Calculations with PET-OMat-S in UPET 0.3.1 are used to find the biaxial strain in the (110) plane at which TiVO4 (I-4m2) has a strain normal to the plane of -1.4 %, within 0.3 %. Only the settings -2.4, -1.2, +1.2 and +2.4 % are available for runs.

The search is started at +2.4 %, where -2.6 % is obtained.

The value obtained so far is too low. Since a crystal that is stretched in a plane usually gets thinner across it, -1.2 % was run next, and 1.3 % was obtained.

A straight line through the last two runs reaches the target at about +1.3 %. The nearest available setting, +1.2 %, gives -1.3 %.

The tolerance is met, and the search is concluded after three runs.